**Screening crystals that contain magnesium by effective electron mass**

Among 9 crystals that contain magnesium, the task is to find one with an effective electron mass of 0.26 mₑ, within 0.01 mₑ. Candidates were run with PBE+D3(BJ) in SIESTA, one by one. Previous calculations already provide the minimum direct gap for all candidates. They are collected in the table.

| candidate | structure | minimum direct gap (eV) |
|---|---|---|
| MgZnO2 | P-4m2 | 2.0 |
| Mg2SiO4 | spinel | 4.8 |
| MgS | wurtzite | 3.5 |
| MgZn3Se2S2 | P3m1 | 1.9 |
| Mg7ZnO8 | P2/m | 3.8 |
| Mg2SiH2O5 | Imm2 | 4.6 |
| Mg2ZnO3 | P-3m1 | 3.2 |
| MgSe | wurtzite | 2.7 |
| MgZn3Se4 | Pmm2 | 1.7 |

Within crystals that contain magnesium, the minimum direct gap and the effective electron mass have mostly risen together in earlier results: a larger minimum direct gap, a larger effective electron mass. That helps decide where to look.

1. The first candidate is Mg2SiO4, whose effective electron mass comes out at 0.37 mₑ.
2. Since the value is too high, the next candidate should have a smaller minimum direct gap. That is MgS, at 3.5 eV, and it yields 0.26 mₑ.

The search is finished: this is the crystal that was sought, found after two runs.